### Hf2VRe3 (P6_3/mmc): finding the share of Hf replaced by Zr that gives the wanted density

We want the density of Hf2VRe3 (P6_3/mmc) to be 15.65 g/cm³, give or take 0.10 g/cm³. The setting we change is the share of Hf replaced by Zr. Each run is a SevenNet-l3i5 calculation in SevenNet. Pick from 0, 25, 50, 75 and 100 %. Those are the only settings we can run.

At 50 %, the first run gives 14.07 g/cm³. Too low. We do not yet know which way the setting should move. A second run at 100 % gives 12.59 g/cm³. The value moved away from the target. We turn around and try 0 %. It gives 15.58 g/cm³. That falls within the tolerance. We are done after three runs.

All the runs above are gathered in the next table. The order is the order in which they were run.

| share replaced (%) | density (g/cm³) |
|---|---|
| 50 | 14.07 |
| 100 | 12.59 |
| 0 | 15.58 |